I want to know at which biaxial strain in the (001) plane the in-plane stress of GaAlN2 (P-4m2) comes to 2.494 GPa, within 0.500 GPa. To find out, I run vdW-DF calculations in SIESTA 5.4.2. For this question, I am limited to -2, -1, +1 and +2 %.

The first run, at -2 %, gives -5.537 GPa. My result is too low at this point. Since more stretching needs more tensile stress, the next setting should be -1 %. It gives -2.638 GPa.

A straight line through the last two runs reaches the target at about +0.8 %. The nearest setting available is +1 %, which gives 2.478 GPa. That is close enough to the target of 2.494 GPa, and I stop after three runs.

The table below lists all the runs I have just described, in the order in which I made them.

```
strain (%)  in-plane stress (GPa)
-2                         -5.537
-1                         -2.638
1                           2.478
```